**Searching over the pressure for a wanted mean nearest-neighbour distance of NaAuRe2O8 (I-4)**

The task is to find the pressure at which NaAuRe2O8 (I-4) has a mean nearest-neighbour distance of 1.8510 Å. A deviation of 0.0007 Å is allowed. Each run uses r2SCAN in the unnamed plane-wave code. The calculations can be done only at 0, 1.5, 3, 4.5 and 6 GPa.

The first run is at 6 GPa. It gives 1.8480 Å. The last result was too low. The next step follows from the fact that pressure usually brings the atoms closer together. We therefore try 4.5 GPa. The run gives 1.8513 Å. This result matches 1.8510 Å within the tolerance. So the search is complete. The runs can be interpolated. Exactly 1.8510 Å then corresponds to about 4.64 GPa.